Suppose we need a crystal with a net spin moment per atom of 2.510 μB, within 0.050 μB, from a set of 8 films that contain manganese. Calculations with PBEsol in VASP are done for one candidate after another. The crystal structures had been relaxed beforehand with PBE. The following table gives the density of states near the Fermi level of the candidates, as found in earlier calculations.

<table>
<tr><th>candidate</th><th>crystal structure</th><th>film</th><th>DOS within 0.2 eV of the Fermi level (states/eV per atom)</th></tr>
<tr><td>NbMnAs2(10-10)</td><td>P-3m1</td><td>12.4 Å</td><td>0.73</td></tr>
<tr><td>MnGa(101)</td><td>–</td><td>9 Å, Ga at the surface</td><td>0.69</td></tr>
<tr><td>MnFeCo2(010)</td><td>Immm</td><td>8.1 Å</td><td>1.01</td></tr>
<tr><td>MnPt3(111)</td><td>Cu3Au type</td><td>11.3 Å</td><td>0.93</td></tr>
<tr><td>MnFe2Ni(110)</td><td>Pmmm</td><td>4.1 Å</td><td>1.13</td></tr>
<tr><td>MnAlNiPd(110)</td><td>P4mm</td><td>8.3 Å</td><td>0.47</td></tr>
<tr><td>Mn2As(001)</td><td>P4/nmm</td><td>6.3 Å</td><td>1.23</td></tr>
<tr><td>MnO2(100)</td><td>rutile</td><td>6.7 Å</td><td>0.38</td></tr>
</table>

For films that contain manganese, a higher density of states near the Fermi level mostly goes with a larger net spin moment per atom, as earlier results show. We use this to choose among the candidates.

A first calculation for MnGa(101) yields a net spin moment per atom of 1.413 μB.

Since the result is too low, we move to MnFe2Ni(110), whose density of states near the Fermi level of 1.13 states/eV per atom is higher. Its result is 2.510 μB.

That settles the search: this crystal is the one that was looked for.